## Searching crystals of two elements for a given Drude plasma energy

To find which of 16 crystals of two elements reaches a Drude plasma energy of 7.612 eV (within 0.200 eV), I ran LDA in FLEUR MaX-R8.1 on one candidate after another. Before these calculations, the geometries had already been relaxed with PBEsol. I collected the Fermi velocity of the candidates from earlier calculations in this table:

```
candidate         mean Fermi velocity (×10⁵ m/s)
TaC (rock salt)                              9.5
TiMo (CsCl type)                             4.3
WC (WC type)                                 5.3
NbC (rock salt)                              8.2
TiAl (P4/mmm)                                3.7
CaPd (CsCl type)                             6.3
SnSb (rock salt)                            13.5
ZrN (rock salt)                             10.4
SnAs (rock salt)                            14.8
ZrH2 (I4/mmm)                                4.5
AlCu (WC type)                               8.5
NbMo (CsCl type)                             8.6
CuPt (R-3m)                                  7.5
AgAu (P4/mmm)                               12.0
BaZn (CsCl type)                             6.3
ScSb (rock salt)                             6.8
```

For crystals of two elements, earlier results show that those with a higher Fermi velocity mostly have a higher Drude plasma energy, so I used that to guide the choice. The first run, on CuPt, gives 7.101 eV. That is too low. The next candidate has a higher Fermi velocity. It is NbC, at 8.2 ×10⁵ m/s, and it gives 7.556 eV. That matches 7.612 eV, so this is the crystal I was after, found in two runs.